Searching films with (11-20) faces for a chosen electron affinity

Among 11 films with (11-20) faces, we search for one with an electron affinity of 4.55 eV, within 0.08 eV, calculating each candidate in turn with PBEsol in CP2K 2026.2. A prior relaxation with r2SCAN fixes the crystal structures used here. Earlier calculations already give the band gap of each candidate, listed below.

\begin{tabular}{lrrr}
\hline
candidate & crystal structure & film & band gap (eV) \\
\hline
LaAlO3(11-20) & R-3c & 10.7 Å & 3.5 \\
Ga3In2As4P(11-20) & R3m & 6.1 Å & 0.4 \\
AlGa4Sb2As3(11-20) & R3m & 8.3 Å & 0.8 \\
RbSrCO3F(11-20) & P-6m2 & 5.3 Å & 3.5 \\
AlGaAsN(11-20) & R3m & 5.4 Å & 0.3 \\
Ga2BAs3(11-20) & P3m1 & 7.7 Å & 0.7 \\
SnPb2Se3(11-20) & P-3m1 & 4.3 Å & 1.2 \\
InGaZnO4(11-20) & R3m & 6.6 Å & 1.5 \\
Al4GaSb2As3(11-20) & R3m & 8.3 Å & 0.8 \\
MgZnTe2(11-20) & P3m1 & 4.4 Å & 2.9 \\
Al2SbAs(11-20) & P3m1 & 6.3 Å & 0.6 \\
\hline
\end{tabular}

For films with (11-20) faces, earlier results link the two properties in opposite directions: where the band gap is larger, the electron affinity is mostly smaller. That pattern steers the search.

RbSrCO3F(11-20) goes first, with an electron affinity of 1.54 eV.

The result falls short. The next candidate, AlGaAsN(11-20), has a smaller band gap of 0.3 eV and yields 4.79 eV.

That is too high, so we pick a crystal with a larger band gap: Al2SbAs(11-20), with 0.6 eV. It gives 4.46 eV.

The last two results, joined by a straight line, suggest a band gap of about 0.5 eV. Among those left, Ga3In2As4P(11-20) (0.4 eV) fits best. Its result is 4.68 eV.

After four runs, the search ends without a match. The results so far and the rule that guides the search put the band gap of the wanted crystal between 0.4 eV and 0.6 eV, yet none of the untried candidates falls in that range. The closest result belongs to Al2SbAs(11-20), at 4.46 eV.